At which share of Zn replaced by Mg does the effective hole mass of Zn3CdSeS3 (R3m) reach 0.488 mₑ, within 0.010 mₑ? Calculations with r2SCAN in VASP answer this. The available settings are 0, 33.3, 66.7 and 100 %. No others can be used.

The search begins at 0 %, with a result of 0.409 mₑ. The search started from an extreme setting. That run gave a value that was too low. All remaining settings therefore lie on one side. The next choice was 66.7 %, which gave 0.556 mₑ. By a linear estimate from the last two runs, the target lies near 36 %. The closest setting is 33.3 %. Its result is 0.481 mₑ. The result lies within the tolerance. No further runs are needed.